This section searches 14 crystals of four elements for one with a maximum zone-centre phonon frequency without LO shift of 442.0 cm⁻¹, to within 7.0 cm⁻¹. Candidates are calculated one at a time with Stillinger-Weber in LAMMPS. For each candidate, the volume per atom is already known from earlier calculations. These values are listed below.

```
candidate     structure  volume per atom (Å³)
Cd2HgTe2Se        I-4m2                 31.70
Zn3Cd3Te5S         P3m1                 29.52
ZnCdHg2Te4        P-42m                 32.38
Cd6TeSe2S3         P3m1                 27.14
Zn2Cd3TeSe4          Cm                 26.76
CdHgTeSe           Pmm2                 30.78
Cd6HgTe6Se           Cm                 32.98
Zn3Cd3TeS5         P3m1                 23.66
CdHg3Te2S2         Cmm2                 29.08
Zn3Cd2Te3Se2        R3m                 28.06
CdHg3Te3Se         Pmm2                 32.20
Zn2HgTeSe2         P3m1                 26.23
Zn6Te3Se2S           Pm                 25.11
CdHg3TeS3          P3m1                 26.87
```

Among crystals of four elements, earlier results show that those with a larger volume per atom mostly have a lower maximum zone-centre phonon frequency without LO shift. This trend guided the choice of candidates. The search begins with Zn3Cd3Te5S, for which the calculation gives 343.8 cm⁻¹. This is too low, so a crystal with a smaller volume per atom is tried next: Zn6Te3Se2S, whose volume per atom is 25.11 Å³. It gives 415.6 cm⁻¹. As this is below the target, the next candidate is Zn3Cd3TeS5, whose volume per atom of 23.66 Å³ is smaller. Its calculation yields 441.2 cm⁻¹. This crystal is therefore the one that was sought, found after three runs.